The mean nearest-neighbour distance of Sc2AlIn3N6 (Pmm2) depends on the pressure. We look for the pressure at which it equals 2.200 Å, within 0.001 Å. All runs use PBEsol in VASP. The allowed settings are 0, 2, 4 and 8 GPa, and no others.

A first calculation at 8 GPa yields 2.174 Å.

Physics helps here: pressure usually brings the atoms closer together. The current value is too low. So we move to 4 GPa. Its result is 2.186 Å.

A straight line through the last two runs reaches the target at about -0.7 GPa. The nearest available setting is 0 GPa. It gives 2.200 Å.

This is within the tolerance. The search ends here.